A target maximum zone-centre phonon frequency without LO shift among crystals that contain copper

This section searches 12 crystals that contain copper for a maximum zone-centre phonon frequency without LO shift of 297.37 cm⁻¹ within 10.00 cm⁻¹. Each candidate is calculated in turn with PET-OMat-S in UPET.

The following table shows the mean nearest-neighbour distance of each candidate, taken from earlier calculations.

| candidate | structure | mean nearest-neighbour distance (Å) |
|---|---|---|
| ZrCu2PbSe4 | Pm | 2.5187 |
| ZnCu2PbS4 | Pmn2_1 | 2.3512 |
| Al4CuIr | Cmmm | 2.5412 |
| Cu3AgPt2 | P3m1 | 2.6222 |
| Cu6Au | R-3m | 2.5506 |
| Cu3Ir | Fm-3m | 2.5435 |
| Mg2CuGe | F-43m | 2.8261 |
| Cu2NCl | P3m1 | 2.0066 |
| CoCu3 | I4/mmm | 2.5330 |
| Zn3Cd2CuO6 | P3m1 | 2.0285 |
| Zn5CuTe6 | P3m1 | 2.6458 |
| Al2Cu | P-3m1 | 2.5744 |

Earlier results establish a rule that holds for crystals that contain copper: as the mean nearest-neighbour distance rises, the maximum zone-centre phonon frequency without LO shift mostly falls. This rule steers the search.

We calculate Cu2NCl first and obtain 543.09 cm⁻¹. The result is too high. A larger mean nearest-neighbour distance points to ZrCu2PbSe4, with 2.5187 Å, and the calculation gives 206.31 cm⁻¹. A straight line through the last two results puts the target at a mean nearest-neighbour distance of about 2.3802 Å. Of the remaining candidates, ZnCu2PbS4 comes closest, with 2.3512 Å, and gives 300.73 cm⁻¹. The value lies within the tolerance, so this is the crystal in question and no further candidates need checking.